### Selecting one of the crystals that contain copper by its volume per atom

Which of 9 crystals that contain copper has a volume per atom of 16.28 Å³, within 0.30 Å³? The volume per atom is calculated one candidate at a time with RPBE in SIESTA. The table below gives the known mean atomic mass for each candidate.

| candidate | mean atomic mass (u) |
|---|---|
| CuAg2Sn (Pmmn) | 99.50 |
| LiCo2CuO4 (C2/m) | 31.54 |
| TaNbCu2O6 (R3) | 49.69 |
| BaCu2As2 (C2/m) | 82.85 |
| SrCu2O3 (Cmmm) | 43.78 |
| TiTaCu2 (Pmm2) | 88.98 |
| Al10Co2Cu2Ir (P4mm) | 47.13 |
| Cu4SiCO6 (C2) | 32.52 |
| Be2Cu (cubic Laves) | 27.19 |

In earlier results for crystals that contain copper, mean atomic mass and volume per atom mostly rise together. We pick candidates with this in mind.

The search begins with Cu4SiCO6. The calculated volume per atom is 15.26 Å³. This is too low. A crystal with a higher mean atomic mass is next: SrCu2O3, with 43.78 u. It gives 14.42 Å³. SrCu2O3 did not follow the expected trend. Its result moved away from the target, so the mean atomic mass does not explain everything. The search continues. To bring the value up, a crystal with a higher mean atomic mass is chosen. This is Al10Co2Cu2Ir (47.13 u), which gives 16.44 Å³. This meets the target of 16.28 Å³. The search ends here.